### Setting the density of MgCo6Ge6 (P6/mmm) by biaxial strain in the (10-10) plane

The goal is the biaxial strain in the (10-10) plane at which MgCo6Ge6 (P6/mmm) has a density of 7.82 g/cm³, to within 0.01 g/cm³. Each run uses PBE in the unnamed code. Calculations can be done for -1, -0.5, 0, +0.5 and +1 % and for no other setting.

A first calculation at 0 % gives 7.88 g/cm³. The value so far is too high. Since stretching a crystal usually lowers its density, the next setting is +0.5 %. It gives 7.82 g/cm³. That is within the tolerance, so no further run is needed. Total: two runs.